We look for the biaxial strain in the (0001) plane at which ZnBeS2 (R3m) has a band gap of 3.97 eV. A deviation of up to 0.02 eV is accepted. The calculations use HSE06 in VASP. The geometries come from an earlier relaxation with r2SCAN, a separate method. Runs can be carried out at -1.6, -0.8, 0, +0.8 and +1.6 % and at no other settings.

We begin with a run at 0 %. This gives 3.90 eV.

This value is too low. One run does not show which way to go. A second run is therefore made at +0.8 %. It gives 3.98 eV.

That meets the target of 3.97 eV. No further runs are needed.